## Looking among crystals of space group Cm for one with the wanted formation energy

We want to find, among 12 crystals of space group Cm, one with a formation energy of -0.642 eV/atom, give or take 0.060 eV/atom. I calculate the formation energy with rev-vdW-DF2 in VASP 6.6.1 for one candidate after the other. Earlier calculations give the volume per atom for every candidate, as follows:

| candidate | volume per atom (Å³) |
|---|---|
| Sn4AsClF4 | 21.20 |
| NbW3Se4S4 | 19.56 |
| Al3B3PN5 | 12.13 |
| Ga3In5S8 | 24.59 |
| B5SbN6 | 11.36 |
| Si2PbS | 24.73 |
| WMo3O12 | 12.74 |
| TiMoSnTe6 | 27.40 |
| Bi5SbTe2S7 | 27.82 |
| W4TeSe4S3 | 20.32 |
| In2SeS | 25.29 |
| SiTe3O | 26.06 |

Among crystals of space group Cm, a larger volume per atom has mostly gone with a higher formation energy in earlier results. That helped decide which candidate to try. The first candidate was Sn4AsClF4, with a formation energy of -1.474 eV/atom. The result lies below the target. The next candidate was Bi5SbTe2S7, with a larger volume per atom of 27.82 Å³, and it gave -0.403 eV/atom. A straight line through the last two results puts the target at a volume per atom of about 26.34 Å³. Of the candidates left, SiTe3O comes nearest, at 26.06 Å³, and it gave -0.075 eV/atom. Here the rule of thumb failed: SiTe3O moved the result away from the target. Other things besides the volume per atom play a part, and the search went on. Since the result is above the target, I moved to a smaller volume per atom and took Ga3In5S8 (24.59 Å³), which gave -0.636 eV/atom. That matches the target of -0.642 eV/atom within the tolerance, so this is the crystal I was looking for. It took four runs to find it.